## The band gap of crystals of space group Cm that contain nitrogen: a search for a set value

We look for a band gap of 0.7 eV, within 0.1 eV, among 12 crystals of space group Cm that contain nitrogen. Each candidate is calculated separately. The method is RPBE, the program SIESTA. The structures used here come from an earlier relaxation with PBEsol.

The mean atomic mass is already known for every candidate. The table lists it.

| candidate | mean atomic mass (u) |
|---|---|
| Al2Ga5As6N | 61.87 |
| ScGa2In3N6 | 51.08 |
| Al2Ga3InN6 | 38.50 |
| Zr3HfTi2N6 | 52.66 |
| Y3Sc2InN6 | 46.29 |
| Sc2InBN4 | 33.95 |
| Sc5GaIn2N8 | 39.76 |
| ScGa2B3N6 | 25.07 |
| Al2InBN4 | 29.45 |
| Al5InAs2N4 | 37.97 |
| AlGaInN3 | 42.26 |
| Y3ScGa2N6 | 44.60 |

For crystals of space group Cm that contain nitrogen, earlier results link mean atomic mass and band gap. Where the mean atomic mass is higher, the band gap is mostly smaller. This helps us pick candidates.

We begin with ScGa2B3N6 and obtain 2.6 eV.

This is too high. So we pick a crystal with a higher mean atomic mass: Y3Sc2InN6, with 46.29 u. It gives 0.7 eV.

So this is the crystal we were looking for.